This page tracks a search among 14 crystals of four elements. The goal is a bulk modulus of 134.4 GPa, give or take 7.0 GPa. Candidates are calculated one by one with MACE-MPA-0 in MACE.

The mean nearest-neighbour distance of every candidate is already known from earlier calculations. Here they are.

```
candidate    structure  mean nearest-neighbour distance (Å)
RbKSnI6             Pc                               3.0922
Ga6As3P2N         P3m1                               2.3185
TiSiSn2O8         Cmm2                               1.8962
Zr2TiSnTe8        P2/m                               2.8549
Ba4TiSn3O12      Im-3m                               2.2256
AlNi2AuSb2         R3m                               2.5691
Pd6SiGeSn          P-6                               2.5354
Mn3GaFe3Si         R3m                               2.4293
BaHfSO2         P4/mmm                               2.3823
HfAlWC             R3m                               2.3225
ScPb2AsO6        Fm-3m                               2.0905
Na2Li4MnCl8     I4/mmm                               2.6197
In2Au2SnSb       P-4m2                               2.9223
BaSrAl4Ga4        C2/m                               2.7903
```

Earlier results for crystals of four elements show a trend. Those with a larger mean nearest-neighbour distance mostly have a lower bulk modulus. We use this to guide the choice.

The first candidate is Na2Li4MnCl8. Its bulk modulus comes out as 24.6 GPa. Too low. We move to a smaller mean nearest-neighbour distance and try ScPb2AsO6 (2.0905 Å). The result is 153.9 GPa. A straight line through the last two results puts the target at a mean nearest-neighbour distance of about 2.1703 Å. Of the remaining candidates, Ba4TiSn3O12 comes nearest (2.2256 Å). It gives 139.1 GPa. This crystal meets the target of 134.4 GPa within the tolerance. We stop here, after three runs.